At which biaxial strain in the (0001) plane does the volume per atom of Na2LiCuSe2 (P-6m2) reach 20.17 Å³, within 0.02 Å³? Calculations with SevenNet-l3i5 in SevenNet answer this. The available settings are -1, -0.5, 0, +0.5 and +1 %, and no other values can be run.

Starting at 0 %, we obtain 20.27 Å³. It is known that stretching a crystal usually gives it more volume. Since the value so far is too high, this points the search toward -1 %, and that setting gives 20.09 Å³. A linear estimate based on the last two runs gives about -0.56 %. Running at the nearest setting, -0.5 %, yields 20.18 Å³. The run at -0.5 % gives 20.18 Å³, within the allowed range around 20.17 Å³. So the answer is -0.5 %, found in three runs.

The runs described so far are summarised in the following table, in the order they were made.

| strain (%) | volume per atom (Å³) |
|---|---|
| 0 | 20.27 |
| -1 | 20.09 |
| -0.5 | 20.18 |